Target: uniaxial stress of AlAs (wurtzite) equal to 2.69 GPa ± 0.30 GPa, varying the strain along [0001] under uniaxial stress. Method: PBEsol+D3, run in SIESTA. Calculations are available only at the following settings: -2, -1, +1 and +2 %.

The search begins at +1 %, where the value obtained is 1.40 GPa. Present result: too low. Relevant relation: more stretching needs more tensile stress. Next setting: +2 %. Result at +2 %: 2.77 GPa. The tolerance is met, and no further runs are needed. The search took two runs. Exact 2.69 GPa: about +1.94 %, by interpolation between runs.